Finding a given defect formation energy among lithium vacancies

This entry searches 11 lithium vacancies for one whose defect formation energy is 3.6 eV to within 0.1 eV. Candidates are calculated one after another with PET-MAD-S 1.6, using UPET. For each candidate the outward shift of the neighbours is already known from earlier calculations, and these values are collected in the following table.

```
candidate  crystal structure                                                                defect  mean outward shift of neighbours (Å)
LiC6                  P6/mmm  Li vacancy, −3% biaxial strain in the (0001) plane, cell of 41 atoms                                   0.0
LiSbTe2                 R-3m  Li vacancy, −1% biaxial strain in the (0001) plane, cell of 27 atoms                                   0.0
LiBe2            cubic Laves                                          Li vacancy, cell of 47 atoms                                   0.0
LiMg2Ga              Heusler                                          Li vacancy, cell of 31 atoms                                  −0.1
LiIn               CsCl type                                          Li vacancy, cell of 31 atoms                                  −0.1
Li2Zn                    R3m                            Li vacancy (site 1 of 2), cell of 26 atoms                                   0.0
LiRh                 WC type                                          Li vacancy, cell of 35 atoms                                   0.0
LiAg3O2                 Ibam                                          Li vacancy, cell of 23 atoms                                   0.2
Li3In                 I4/mmm                            Li vacancy (site 2 of 2), cell of 31 atoms                                  −0.1
LiPt               CsCl type                                          Li vacancy, cell of 31 atoms                                  −0.1
LiMgSb          half-Heusler                                          Li vacancy, cell of 47 atoms                                  −0.2
```

Within lithium vacancies, previous results suggest that a larger outward shift of the neighbours usually comes with a higher defect formation energy, so the outward shift of the neighbours serves as a guide.

First to be calculated is the Li vacancy in LiMg2Ga, which comes out at 0.0 eV. As the result is too low, the search moves to a larger outward shift of the neighbours and takes the Li vacancy in LiAg3O2 (0.2 Å), which comes out at 3.6 eV. The value is close enough to the target of 3.6 eV, so the search ends with this crystal.